Which pressure gives In2SeS (R3m) the lattice parameter a I want

The question here is which pressure gives In2SeS (R3m) a lattice parameter a of 3.8981 Å, within 0.0070 Å. I calculated it with PBE+D3(BJ) in GPAW. Runs are possible at 0, 2, 4 and 6 GPa and at no other settings.

First run: 0 GPa, result 3.9488 Å.

The result so far is too high. Since pressure usually shortens the lattice parameters, I moved to 4 GPa, which gives 3.8476 Å.

From a linear estimate over the last two runs, the target should be near 2.0 GPa. The nearest setting I can use is 2 GPa: 3.8954 Å.

This lies within the tolerance, which ends the search after three runs.